Tuning the mean nearest-neighbour distance of MgSiO3 (Cmcm) by pressure

This search finds the pressure for which MgSiO3 (Cmcm) reaches a mean nearest-neighbour distance of 1.857 Å, with a tolerance of 0.001 Å. Runs use PET-OMat-S in UPET 0.3.1. The answer must come from runs at 0, 1.5, 3 and 4.5 GPa, since these are the only settings that can be computed.

Starting at 0 GPa gives 1.863 Å.

Pressure usually brings the atoms closer together. As the value is too high, 1.5 GPa is the next setting to try. It gives 1.860 Å.

The last two runs, joined by a straight line, meet the target at roughly 3.0 GPa. The next run is at 3 GPa: 1.857 Å.

This is close enough to 1.857 Å. The search is complete.